The biaxial strain in the (001) plane at which MgSn5O6 (P4mm) reaches a given volume per atom

The target is a volume per atom of 17.743 Å³ for MgSn5O6 (P4mm), within 0.030 Å³. The setting to vary is the biaxial strain in the (001) plane. Each run uses rev-vdW-DF2 in VASP. Runs are possible only at -2, -1, 0, +1 and +2 %.

First run: 0 %. Result: 17.926 Å³. So far the value is too high. Since stretching a crystal usually gives it more volume, we move to -2 %. The result is 17.579 Å³. From the last two runs, a straight line puts the target at about -1.1 %. The nearest setting is -1 %. There we get 17.754 Å³. The value lies within the tolerance, so we stop.